The task is to pick out, from 13 crystals of space group I4_1/amd, a crystal whose density is 4.1 g/cm³ within 0.2 g/cm³. Each candidate is calculated in turn with r2SCAN, using VASP. Here are the candidates with their mean atomic masses, which are known in advance:

```
candidate	mean atomic mass (u)
Mn3GaCo4	59
CeVO4	43
CdCu2	80
ZrO2	41
ZrS2	52
ZrSe2	83
LiSbS2	48
ZnHgO2	74
MgCuO2	30
VO2	28
CaHfN2	62
SrCu2O2	49
YSbO4	46
```

The choice was guided by earlier results for crystals of space group I4_1/amd, where those with a higher mean atomic mass mostly had a higher density.

Starting with CdCu2, the result was 9.2 g/cm³. That is too high, so the next candidate has a lower mean atomic mass: ZrO2, with 41 u. It gave 4.7 g/cm³. From the two latest results, a straight line suggests a mean atomic mass of roughly 36 u. Among the remaining candidates, MgCuO2 is closest with 30 u. Its result was 5.2 g/cm³. With MgCuO2, the result went the wrong way, which shows that the mean atomic mass doesn't decide everything. I continued the search. Since the result is above the target, I moved to a lower mean atomic mass and took VO2 (28 u), which gave 4.2 g/cm³. Since that is close enough to 4.1 g/cm³, this crystal is the one the search was meant to find, and the search ends after four runs.